Which number of layers gives MgCl2 (CdI2 type) the wanted minimum direct gap

At which number of layers does the minimum direct gap of MgCl2 (CdI2 type) reach 5.822 eV, within 0.020 eV? This is answered with PBE+D3(BJ) calculations in VASP 6.6.1. The accessible settings are limited to 1, 2, 3 and 4 layers, and no intermediate values can be run.

Starting at 1 layer, the result is 6.083 eV. With the first run at the end of the available range and its result too high, all remaining candidates lie on one side. 2 layers is tried next and gives 5.961 eV. This moved toward the target without reaching it, so 3 layers is tried next and gives 5.816 eV. Here the result falls within the tolerance, which concludes the search.